## A search among crystals that contain thallium for a given volume per atom

Target: a volume per atom of 35.155 Å³, within 0.800 Å³. Candidates: 12 crystals that contain thallium. Method: r2SCAN+rVV10 in VASP, one candidate per run.

The known mean atomic masses of the candidates are as follows.

| candidate | structure | mean atomic mass (u) |
|---|---|---|
| TlI | rock salt | 165.6 |
| Tl2Te5 | I4/m | 149.5 |
| TlAgGeF6 | F-43m | 55.4 |
| NbTl3P2Cl2 | Fmm2 | 104.9 |
| TlAgTe2 | I-4m2 | 141.9 |
| TlMo2BiO6 | Pmm2 | 70.1 |
| YTl3 | Cu3Au type | 175.5 |
| Tl3AsSeS2 | Cm | 118.7 |
| GaTlTeSe | P-6m2 | 120.2 |
| NaTl2RhF6 | Fm-3m | 64.9 |
| NaTlS2 | R-3m | 72.9 |
| Ga4Tl4Se7S | Pm | 105.1 |

In earlier results for crystals that contain thallium, a larger volume per atom mostly comes with a higher mean atomic mass. Candidates are chosen with this in mind.

For Ga4Tl4Se7S, the first candidate, the volume per atom is 27.090 Å³. Below the target, the search moves to a higher mean atomic mass and takes TlAgTe2 (141.9 u). This gives 29.248 Å³. Since the value is too low, we try TlI. Its mean atomic mass of 165.6 u is higher. The result is 42.289 Å³. A linear estimate from the last two results points to a mean atomic mass near 152.6 u. The closest remaining candidate is Tl2Te5 (149.5 u). Its result is 35.099 Å³. The result is close enough to 35.155 Å³, so this is the crystal looked for.